Using UPET with PET-OMAD-S+D3(BJ), we search for the strain along [001] under uniaxial stress at which the transverse strain of SnC3 (P-4m2) equals −0.5 %, allowing 0.1 %. Runs can be performed at -1.6, -0.8, +0.8 and +1.6 %, but not at any intermediate setting.

Starting at −0.8 %, we obtain 0.3 %. The result so far is too high. Since a crystal that is stretched in one direction usually shrinks across it, we move to +1.6 %, which gives −0.5 %. That result meets the target of −0.5 % within the tolerance, and we stop after two runs.